The question was which of 9 crystals that contain lanthanum has a band gap of 2.110 eV, within 0.100 eV. We calculated the band gap for one candidate at a time with PBEsol in Quantum ESPRESSO.

The mean atomic mass was already known for every candidate and is listed below.

```
candidate              mean atomic mass (u)
La5As3 (P6_3/mcm)                     114.9
NaLaSn2O6 (Amm2)                       49.5
LaFe2Ge2 (I4/mmm)                      79.2
Na2La2Ti3O10 (I4/mmm)                  36.9
LaInRh2Sb (I4mm)                      116.3
LaAuO2 (P6_3/mmc)                      92.0
LaIn4Bi3O12 (Pm)                       70.9
LaSe (rock salt)                      108.9
La4HN3F2 (Pm)                          63.7
```

For crystals that contain lanthanum, earlier results indicated that the band gap is mostly smaller where the mean atomic mass is higher. The choice was guided by this.

The search began with LaFe2Ge2. Its band gap was 0.000 eV. Since the result was too low, we chose Na2La2Ti3O10, with a lower mean atomic mass (36.9 u). Its result was 2.127 eV. That matched the target of 2.110 eV, and no further crystals were checked.